# Determination of the biaxial strain in the (0001) plane at which NbB2 (P6/mmm) attains a target volume per atom

It was to be determined at which biaxial strain in the (0001) plane the volume per atom of NbB2 (P6/mmm) comes to 9.07 Å³ within 0.02 Å³. Calculations were performed with UPET at the PET-OMAD-S level. No runs can be carried out except at -2.4, -1.2, 0, +1.2 and +2.4 %.

At 0 %, a value of 9.11 Å³ was obtained in the first run.

So far the result is too high. It is known that stretching a crystal usually gives it more volume. Accordingly, -1.2 % is chosen as the next setting, and 9.02 Å³ is obtained.

The search is ended without a suitable setting. For the neighbouring settings -1.2 % and 0 %, results on either side of 9.07 Å³ were obtained, and neither lies within the tolerance. The nearest result, 9.11 Å³, was given by 0 %. Linear interpolation between the two places the target at about -0.5 %.